**Finding the right share of Se replaced by Te for a chosen volume per atom in TiSe3 (P2_1/m)**

The aim here is to find the share of Se replaced by Te at which TiSe3 (P2_1/m) has a volume per atom of 26.2 Å³, give or take 0.2 Å³, using calculations with r2SCAN+D3(BJ) in GPAW 26.7.0. The choice is limited, as the calculations can be carried out only at 0, 33.3, 50, 83.3 and 100 %.

The first run, at 100 %, gives 26.9 Å³. The search began at an extreme setting, and the result came out too high. That leaves settings on one side only. Trying 50 % next gives 24.2 Å³. The linear estimate from the two latest runs is about 87 %. Running at 83.3 %, the nearest possible setting, gives 25.8 Å³. The search ends without a match. The target of 26.2 Å³ lies between the results for 83.3 % and 100 %, which are neighbouring settings, but neither comes within the tolerance. The closer of the two is 83.3 %, at 25.8 Å³, and a straight line between the two results would reach the target at about 89 %.

The table below lists every calculation described above, in the order in which it was carried out.

| share replaced (%) | volume per atom (Å³) |
|---|---|
| 100 | 26.9 |
| 50 | 24.2 |
| 83.3 | 25.8 |